For WMoN2 (P-3m1), I look for the shear strain between [0001] and [1-100] that brings the mean nearest-neighbour distance to 2.172 Å, with a tolerance of 0.001 Å. Each run is a PBE calculation in VASP. For this question, I am limited to 0, +0.75, +1.5 and +2.25 %.

A run at 0 % comes first, and it yields 2.186 Å. My first run used a setting at the end of the range, and its value came out too high. Only settings on one side remain, so I try +0.75 % next, which gives 2.179 Å. A linear estimate based on the last two runs gives about +1.50 %. Since +1.5 % is the nearest setting available, I run it and find 2.172 Å. That is close enough to the target of 2.172 Å, and I stop after three runs.